Finding the strain along [111] under uniaxial stress that gives CaSn3 (Cu3Au type) a target density

For CaSn3 (Cu3Au type), I searched for the strain along [111] under uniaxial stress that brings the density to 6.201 g/cm³ ± 0.008 g/cm³. All runs used r2SCAN in VASP. I can only run calculations at the following settings: -2.4, -1.2, 0, +1.2 and +2.4 %.

I started at 0 % and obtained 6.168 g/cm³. The last value was too low. Because stretching a crystal usually lowers its density, I chose −2.4 % for the next run, and it gave 6.240 g/cm³. From a straight line through the last two runs I expected the target near −1.1 %. The run at −1.2 %, the nearest setting, gave 6.206 g/cm³. The result lies within the tolerance of the target, so no further runs are needed.